Aim: a crystal among 13 crystals that contain hydrogen with an effective electron mass of 1.020 mₑ, within 0.200 mₑ. Method: HSE06+D3 in VASP, one candidate at a time.

For each candidate the band gap is available from earlier calculations and is listed here.

```
candidate        structure  band gap (eV)
H4CSN2              P2_1/c          5.562
GeH3F               P2_1/c          7.077
SnH9C3Br            P2_1/m          5.692
MoH3F3                 R3m          4.147
PTeH2C8F3              P-1          1.712
H4SeCN2               Pnma          4.229
TeH2C10O2F4            P-1          3.658
H5SeC9ClO              P-1          1.913
H4CSN2              Pmc2_1          4.593
H15C14SO               P-1          1.585
SnH22C16Br6N2F2        P-1          3.351
H2C5S2N2            P2_1/c          2.506
H5C5SN3                P-1          3.091
```

Among crystals that contain hydrogen, a larger band gap has mostly gone with a smaller effective electron mass in earlier results. I let this guide my choice.

The first candidate is H4CSN2 (Pmc2_1), which gives 1.945 mₑ. The value is above the target. I move to SnH9C3Br, whose band gap is larger (5.692 eV), and obtain 0.554 mₑ. A straight line through the last two results puts the target at a band gap of about 5.324 eV. Among the remaining candidates, H4CSN2 (P2_1/c) comes nearest (5.562 eV). It gives 1.107 mₑ. That matches the target of 1.020 mₑ within the tolerance, and I stop after three runs.